At which biaxial strain in the (10-10) plane does the volume per atom of InN (wurtzite) come to 15.04 Å³, within 0.04 Å³? This is determined with PBEsol in ABINIT 10.8.3. Calculations are available for -4.5, -3, -1.5 and 0 % only.

At 0 %, the first run yields 15.53 Å³. So far the value is too high. -3 % is tried next, since stretching a crystal usually gives it more volume. It gives 15.03 Å³. The target is thus met within the tolerance after two runs.